The aim is to identify, among 9 lanthanum vacancies, a crystal with a defect formation energy of 11.480 eV within 0.400 eV, calculating the defect formation energy of one candidate after another with SevenNet-l3i5 in SevenNet.

Values of the maximum shift of a host atom from earlier calculations are available for all candidates and are shown below.

\begin{tabular}{lrrr}
\hline
candidate & crystal structure & defect & max. shift of a host atom (Å) \\
\hline
LaBr3 & P6\_3/m & La vacancy, cell of 23 atoms & 0.21 \\
La3YO6 & P3m1 & La vacancy (site 1 of 3), cell of 29 atoms & 1.09 \\
LaGa6Pd & P4/mmm & La vacancy, cell of 31 atoms & 0.15 \\
LaTaO4 & C2/c & La vacancy, cell of 23 atoms & 0.74 \\
LaYCu2Sb4 & P4mm & La vacancy, cell of 31 atoms & 0.22 \\
LaGa3Pd2 & P6/mmm & La vacancy, cell of 35 atoms & 0.08 \\
LaAlO3 & R-3c & La vacancy, cell of 39 atoms & 0.17 \\
La2CuO4 & Cmce & La vacancy, cell of 27 atoms & 0.63 \\
La2LuYO6 & Pm & La vacancy (site 1 of 2), cell of 29 atoms & 0.82 \\
\hline
\end{tabular}

Earlier results for lanthanum vacancies point to a tendency for the defect formation energy to be higher when the maximum shift of a host atom is larger, and the search makes use of this.

Starting with the La vacancy in La3YO6, the calculation gives 12.097 eV. As the result is too high, the search moves to a smaller maximum shift of a host atom and takes the La vacancy in La2LuYO6 (0.82 Å), which comes out at 11.607 eV. This result lies within the tolerance, and the crystal is the one sought.